## Looking through crystals that contain cobalt for a given maximum atomic spin moment

Which of these 8 crystals that contain cobalt has a maximum atomic spin moment of 1.149 μB, within 0.090 μB? I answered this with AM05 calculations in Quantum ESPRESSO, one candidate after another. I list the volume per atom of each candidate here, as known from earlier calculations.

| candidate | volume per atom (Å³) |
|---|---|
| FeCo3 (Cu3Au type) | 10.6 |
| FeCo (CsCl type) | 10.9 |
| Fe2CoPd (P4/mmm) | 12.1 |
| Li2HfCoP2 (P-4m2) | 15.6 |
| CoPt (CsCl type) | 13.0 |
| TiCo (CsCl type) | 12.6 |
| CoW3 (Fm-3m) | 14.4 |
| FeCoNi2 (P-3m1) | 10.5 |

I rely on a trend seen in earlier results for crystals that contain cobalt: those with a larger volume per atom mostly have a smaller maximum atomic spin moment. I start with Fe2CoPd, which gives 2.758 μB. The result is too high. Next is Li2HfCoP2, whose volume per atom is larger at 15.6 Å³, and it gives 0.557 μB. Drawing a straight line through the two most recent results, the target corresponds to a volume per atom of roughly 14.7 Å³. Of the candidates left, CoW3 (14.4 Å³) is nearest, and its result is 1.174 μB. This is the crystal I was looking for.